To find the share of As replaced by P that gives Al2SbAs (P3m1) a volume per atom of 25.173 Å³ (within 0.070 Å³), I ran the unnamed code with r2SCAN at several settings. The calculations can only be done at 0, 33.3, 66.7 and 100 %, so those are the values to pick from.

I began with a run at 100 %. It came out at 24.722 Å³. My first run was at an end of the range. The value came out too low. That leaves settings on one side only, so I moved to 66.7 %. It gives 25.161 Å³. This lies within the tolerance of the target. The search took two runs.